Using the strain along [001] under uniaxial stress to reach a given density for CoPt2Rh (C2/m)

At what strain along [001] under uniaxial stress does the density of CoPt2Rh (C2/m) reach 15.82 g/cm³, to within 0.01 g/cm³? We answer this with calculations using SevenNet-l3i5 in SevenNet 0.13.0. Calculations can only be run at the following settings: -2, -1, 0, +1 and +2 %.

Starting at -2 %, we obtain 15.94 g/cm³.

The value so far is too high. Since stretching a crystal usually lowers its density, the next setting should be -1 %, which gives 15.90 g/cm³.

A linear estimate from the last two runs puts the target at about +1.0 %. The nearest setting we can use is +1 %, giving 15.82 g/cm³.

This result is close enough to the target, so no further runs are needed.